Determination of the biaxial strain in the (11-20) plane giving a set volume per atom for CuAg (P3m1)

The biaxial strain in the (11-20) plane is sought at which the volume per atom of CuAg (P3m1) comes to 14.03 Å³, within 0.01 Å³. The volume per atom is calculated with PET-OMAD-S in UPET 0.3.1. Only the settings -2.25, -1.5, -0.75 and 0 % are available for calculation.

First result, at 0 %, is 14.19 Å³.

Result so far: too high. Known relation: stretching a crystal usually gives it more volume. Next setting accordingly: −0.75 %. Value: 14.10 Å³.

By a straight line through the last two points, the target lies at about −1.33 %. Next run at −1.5 %, the nearest possible setting, gives 14.03 Å³.

The result lies within the tolerance around the target 14.03 Å³. The search stops after three runs.